We searched among 12 crystals of space group P3m1 for one with a minimum optical phonon frequency of 23.51 cm⁻¹, within 3.00 cm⁻¹, calculating the minimum optical phonon frequency with PBE in VASP 6.6.1 for one candidate at a time. The candidates and their mean nearest-neighbour distance, taken from earlier calculations, are summarised in the following table.

| candidate | mean nearest-neighbour distance (Å) |
|---|---|
| Ba2SrTi3O9 | 2.06 |
| GeSn2Pb | 2.77 |
| Zn3HgTe2Se2 | 2.60 |
| Al3BiSbP | 2.55 |
| GaSbN2 | 2.03 |
| Cd3SeS2 | 2.59 |
| HgPbSe2 | 2.78 |
| AlGa2Sb2As | 2.59 |
| CdGeSbN | 2.18 |
| Zn3CdSe2S2 | 2.44 |
| MgZn2Te2Se | 2.63 |
| CaGaSnH | 2.17 |

The choice of candidates was guided by earlier results for crystals of space group P3m1, in which a larger mean nearest-neighbour distance mostly goes together with a lower minimum optical phonon frequency.

1. The first candidate, MgZn2Te2Se, gives a minimum optical phonon frequency of 39.81 cm⁻¹.
2. As the value lies above the target, the search continued with GeSn2Pb, which has a larger mean nearest-neighbour distance of 2.77 Å and gives 22.78 cm⁻¹.

The crystal thus meets the target of 23.51 cm⁻¹ within the tolerance and is the one the search was aimed at.